**Crystals of space group P31m with a given effective electron mass**

The effective electron mass of 12 crystals of space group P31m is calculated one by one with r2SCAN+D3(BJ)-ATM in the unnamed plane-wave code until one comes to 0.04 mₑ within 0.01 mₑ. Known band gap of the candidates, from earlier calculations:

| candidate | band gap (eV) |
|---|---|
| Mg2Zn3CdO6 | 1.752 |
| MgZn2Si3N6 | 1.558 |
| Al6As5P | 2.137 |
| GaIn5N6 | 0.317 |
| MgZn3Cd2O6 | 1.142 |
| AlIn5N6 | 0.634 |
| GeSn2Se3S3 | 0.934 |
| Ge2SnSe3S3 | 0.639 |
| ScIn5N6 | 1.011 |
| Sc3Al3In5BN12 | 1.390 |
| MgZn2Cd3O6 | 0.769 |
| In5BN6 | 0.445 |

Earlier results for crystals of space group P31m show that those with a larger band gap mostly have a larger effective electron mass. This trend guides the choice of candidates, and it applies only to crystals of space group P31m. Starting with AlIn5N6, the calculated effective electron mass is 0.08 mₑ. Above target, so a smaller band gap is needed. In5BN6, at 0.445 eV, gives 0.07 mₑ. This is too high, so a crystal with a smaller band gap is next: GaIn5N6, with 0.317 eV. It gives 0.04 mₑ. The value lies within the tolerance, so this crystal is the answer to the search.